Finding the strain along [010] under uniaxial stress that gives Mg2PN3 (Cmc2_1) a chosen uniaxial stress

For Mg2PN3 (Cmc2_1), the question is at which strain along [010] under uniaxial stress the uniaxial stress reaches 2.52 GPa, within 0.50 GPa. Calculations with HSE06 in VASP answer it one run at a time. It helps to keep in mind that the calculations cover just -2.4, -1.2, +1.2 and +2.4 %, and nothing beyond these settings.

Starting at -2.4 %, the calculation returns -5.34 GPa. The value so far is too low. Since more stretching needs more tensile stress, the next setting to try is -1.2 %, on the side this points to. It gives -2.68 GPa. A straight line through the last two runs reaches the target at about +1.1 %. The nearest available setting is +1.2 %, which gives 2.68 GPa. With this, the target of 2.52 GPa is met within the tolerance, and no further runs are needed.